Selecting among crystals of space group Fmm2 that contain germanium by density

The aim is a crystal among 10 crystals of space group Fmm2 that contain germanium whose density is 11.550 g/cm³, within 0.400 g/cm³. The density is obtained with PBE in VASP 6.6.1 for one candidate after another.

The mean atomic mass is already known for each candidate:

```
candidate	mean atomic mass (u)
V3GeTe5Se	94.2
Ta10Si3Ge3	132.0
NiIr3Si2Ge2	104.6
W3GePb5	184.5
W5Si7Ge3	88.9
Co2Ni2Si7Ge	42.0
K2Au8GeSn3	148.8
Si4Ge3Sn	56.1
Si2Ge3Sn2C	65.4
Si4GeSn3	67.6
```

Among crystals of space group Fmm2 that contain germanium, a higher mean atomic mass has mostly gone with a higher density in earlier results. The search uses this to pick the next candidate.

The first candidate is Co2Ni2Si7Ge, with a density of 5.236 g/cm³.

The result falls short of the target. NiIr3Si2Ge2, whose mean atomic mass is higher at 104.6 u, follows and gives 12.303 g/cm³.

By a straight line through the two latest results, the target lies near a mean atomic mass of 97.9 u. The nearest remaining candidate is V3GeTe5Se, with 94.2 u, which gives 7.476 g/cm³.

Expected range for the mean atomic mass: 94.2 u to 104.6 u, from the results so far and the search rule. Target: 11.550 g/cm³. No untried candidate falls inside this range. Nearest computed value: 12.303 g/cm³, for NiIr3Si2Ge2.